Among 8 crystals that contain germanium, one with a formation energy of -2.498 eV/atom is sought, within 0.100 eV/atom. The formation energy comes from r2SCAN runs in VASP 6.6.1, one candidate after the other.

Earlier calculations give the volume per atom of each candidate:

```
candidate	structure	volume per atom (Å³)
Si5GeSn2	P-42m	23.8
RuGeO4	Cmmm	10.0
TiSiGe2O8	Pmmn	9.2
HfWSiGeO8	P-1	10.2
Mo3Ge2PbC2	Cmm2	18.6
MgGeAsP	I2_12_12_1	23.3
GeSnTeSe	Cm	28.4
Hf2SiGeO8	I-4	10.0
```

Earlier results for crystals that contain germanium show that those with a larger volume per atom mostly have a higher formation energy. This guides the choice of candidate.

Starting with GeSnTeSe gives -0.200 eV/atom.

Above the target. Mo3Ge2PbC2 has a smaller volume per atom, 18.6 Å³, and gives 0.666 eV/atom.

Mo3Ge2PbC2 breaks the rule of thumb by moving away from the target. The volume per atom is not the only factor. The search continues from here. Since the value is too high, TiSiGe2O8 is tried next for its smaller volume per atom of 9.2 Å³. It gives -2.453 eV/atom.

That matches -2.498 eV/atom within the tolerance. The search stops after three runs.